**The biaxial strain in the (001) plane that gives ZnGa4CdO8 (C2/m) a chosen strain normal to the plane**

The question here is at which biaxial strain in the (001) plane the strain normal to the plane of ZnGa4CdO8 (C2/m) reaches −0.77 %, within 0.07 %. It is answered with GFN1-xTB calculations in tblite. For this question the available runs cover -1, -0.5, +0.5 and +1 % only.

The search begins at +0.5 %, where the result is −0.37 %. So far the result is too high. It is known that a crystal that is stretched in a plane usually gets thinner across it, so +1 % is the natural next step, and it gives −0.73 %. With this the result falls inside the tolerance, so no further runs are needed.